We want to find, among 11 crystals of two elements, one whose volume per atom is 21.8 Å³ to within 0.6 Å³. Each candidate is calculated in turn with PBE in the unnamed plane-wave code.

The following table gives the known mean atomic mass for every candidate.

```
candidate,mean atomic mass (u)
In2O3 (Pm-3m),55.5
Si8N (P4/mmm),26.5
HfH8 (F-43m),20.7
HfN (NiAs type),96.2
OsBi3 (Cu3Au type),204.3
B6N (Fm-3m),11.3
Ga2S (P-6m2),57.2
MgS (WC type),28.2
Ti2B3 (Pm-3m),25.6
Sc3Al2 (P-6m2),37.8
Ga2O (P4/mmm),51.8
```

For crystals of two elements, a higher mean atomic mass mostly goes with a larger volume per atom, as earlier results show. We use this to choose among the candidates. We begin with Si8N, which gives 16.2 Å³. Since the result is too low, we move to Ga2S, whose mean atomic mass of 57.2 u is higher. Its result is 22.3 Å³. It matches the target of 21.8 Å³, and the search stops with this crystal.